### Finding the pressure that gives Al6AsP5 (P-4m2) a target density

Find the pressure for which the density of Al6AsP5 (P-4m2) is 2.59 g/cm³, to within 0.01 g/cm³. The density comes from GFN1-xTB calculations in tblite 0.8.0. The available settings are 0, 1, 2, 3 and 4 GPa. There are no runs at any other setting.

We start at 0 GPa. That gives 2.52 g/cm³. Current value: too low. The physics says that pressure raises the density, so the next setting is 1 GPa, and it yields 2.56 g/cm³. A linear estimate from the last two runs gives about 1.7 GPa. The closest available setting is 2 GPa, and it gives 2.59 g/cm³. That meets the target of 2.59 g/cm³ within the tolerance, which ends the search.